Using PBEsol in Quantum ESPRESSO 7.5, I searched for the biaxial strain in the (100) plane at which B3PN2 (Imm2) has a mean nearest-neighbour distance of 1.6548 Å, with a tolerance of 0.0030 Å. It should be said that runs could only be carried out at 0, +1.2, +2.4 and +3.6 %, and no intermediate settings were considered.

The search began with a run at 0 %, giving 1.6401 Å.

It is known that stretching a crystal usually moves its atoms apart. As the result up to this point was too low, this pointed towards +1.2 %, which gave 1.6567 Å.

This lies close enough to the target of 1.6548 Å, and the search was therefore stopped after two runs.

An interpolation between the runs suggests that exactly 1.6548 Å corresponds to about +1.06 %.